Which of the crystals that contain sulfur comes closest to a target density

Here the task is to pick, out of 10 crystals that contain sulfur, one whose density is 4.76 g/cm³, within 0.08 g/cm³. Each candidate is run separately with PBE in VASP. The table lists the known mean atomic mass for each candidate.

```
candidate	structure	mean atomic mass (u)
Zn5Te2S3	I-4m2	67.8
Mn2Cu4SiGeS8	Pm	45.1
LaLuTl2S4	C2/m	106.4
Cd4TeSe2S	P3m1	95.9
Sr2TiIrS6	I4/m	60.8
ZnCd3S4	Amm2	66.4
GePbS2O2	Cmmm	62.7
SmTiSO2	P4/mmm	52.5
Sr2MgReS6	Fm-3m	57.8
NaCuH2S2	Pccm	25.4
```

To pick the next candidate, it helps that earlier results for crystals that contain sulfur show the density mostly rising with the mean atomic mass: a higher mean atomic mass tends to mean a higher density.

Starting with LaLuTl2S4, the result is 6.38 g/cm³. That is too high, so a crystal with a lower mean atomic mass comes next: Zn5Te2S3, whose mean atomic mass is 67.8 u. It gives 4.76 g/cm³. It falls within the tolerance, so the crystal has been found.